For Al3In2N5 (R3m), the biaxial strain in the (0001) plane is varied until the mean nearest-neighbour distance comes to 1.9379 Å, within 0.0008 Å. The calculations use PBEsol in VASP 6.6.1. Only the settings -1, 0, +1 and +2 % are available for runs.

Starting at 0 % gives 1.9323 Å. The result so far is too low, and stretching a crystal usually moves its atoms apart. This points to +2 %. Result: 1.9435 Å. A linear estimate from the last two runs puts the target near +1.0 %. The next run is at +1 %, the closest setting available, and gives 1.9379 Å. This is within the tolerance, and the search ends after three runs.